Identification of a crystal with a target electron affinity among films with (11-20) faces

The question to be answered is which of 11 films with (11-20) faces has an electron affinity of 3.536 eV, within 0.080 eV. The electron affinity is calculated for one candidate at a time with LDA in CP2K. The crystal structures had been relaxed with PBEsol before these calculations were made.

The table below lists the band gap of the candidates, taken from earlier calculations.

| candidate | crystal structure | film | band gap (eV) |
|---|---|---|---|
| MgZnO2(11-20) | P3m1 | 9.8 Å | 1.97 |
| Ga2AsN(11-20) | R3m | 7.1 Å | 0.50 |
| ZnCdO2(11-20) | P3m1 | 10.1 Å | 0.63 |
| GaInCu2O4(11-20) | P-3m1 | 6.3 Å | 0.46 |
| AlInAsP(11-20) | R3m | 10.2 Å | 0.88 |
| ScAlO3(11-20) | R3c | 10.1 Å | 3.79 |
| Si5Ge4C(11-20) | R3m | 3.8 Å | 0.60 |
| AlIn4Sb2P3(11-20) | R3m | 6.4 Å | 0.37 |
| SiGeSn2(11-20) | R3m | 4.3 Å, H-capped | 1.81 |
| PbSbAsO6(11-20) | P312 | 7.7 Å | 2.35 |
| AlInP2(11-20) | P3m1 | 10.0 Å | 1.40 |

Among films with (11-20) faces, a larger band gap has mostly been found to go with a smaller electron affinity. The choice of candidates is guided accordingly.

The search is begun with Ga2AsN(11-20), for which 4.514 eV is obtained. Since the result exceeds the target, the next candidate should have a larger band gap. SiGeSn2(11-20) is chosen (1.81 eV), and 3.104 eV is obtained. The linear estimate from the last two results is a band gap of about 1.41 eV. Since AlInP2(11-20), at 1.40 eV, is the closest candidate remaining, it is calculated next, giving 4.229 eV. On the basis of the results obtained and the rule used to guide the search, the required crystal is expected to have a band gap between 1.40 eV and 1.81 eV. None of the candidates not yet calculated falls within this interval. The closest value found is that of SiGeSn2(11-20), 3.104 eV, and the search is therefore ended after three runs.